Calculations with MACE-MPA-0, done in MACE, are used to find the biaxial strain in the (0001) plane at which the volume per atom of PdS (NiAs type) comes to 16.57 Å³, within a tolerance of 0.02 Å³. For reference, the available settings are -1, 0, +1 and +2 %, and no others.

The search starts at +2 %, with a result of 17.00 Å³.
A value that is too high calls for a change of setting, and stretching a crystal usually gives it more volume. The next choice is 0 %, with a result of 16.69 Å³.
The last two points define a straight line that meets the target at about -0.8 %. At -1 %, the closest available setting, the value is 16.58 Å³.
The result meets the target within the tolerance, which ends the search after three runs.